This search looks for a crystal with a bulk modulus of 59 GPa, within 4 GPa, among 12 crystals of space group Pnnm. Each candidate in turn gets a MACE-MPA-0 calculation in MACE 0.3.16. For each candidate, earlier calculations supply the formation energy, shown in the table that follows.

| candidate | formation energy (eV/atom) |
|---|---|
| MgSi2B2 | 0.107 |
| CuAuSn2 | -0.108 |
| InSe | -0.485 |
| LaAuSe2 | -1.295 |
| LaAuS2 | -1.416 |
| CuPdSn2 | -0.281 |
| Mg3B2S6 | -0.952 |
| CoPdSn2 | -0.222 |
| LaAuO2 | -2.171 |
| Mg3B2Se6 | -0.695 |
| Co2C | 0.112 |
| InTe | -0.289 |

For crystals of space group Pnnm, earlier results indicate that the formation energy and the bulk modulus mostly rise together. The search therefore picks candidates by their formation energy.

The first candidate is Co2C, with a bulk modulus of 167 GPa. This is too high, so the next candidate has a lower formation energy: LaAuS2, at -1.416 eV/atom. It gives 46 GPa. A linear estimate from the last two results points to a formation energy near -1.252 eV/atom. The closest remaining candidate is LaAuSe2, at -1.295 eV/atom, and it yields 41 GPa. Contrary to the rule of thumb, LaAuSe2 lands further from the target, which shows that the formation energy is not the only factor. We continue. To bring the result up toward the target, we choose a higher formation energy: Mg3B2S6 with -0.952 eV/atom, giving 59 GPa. This crystal is the one the search looks for, so the search ends here.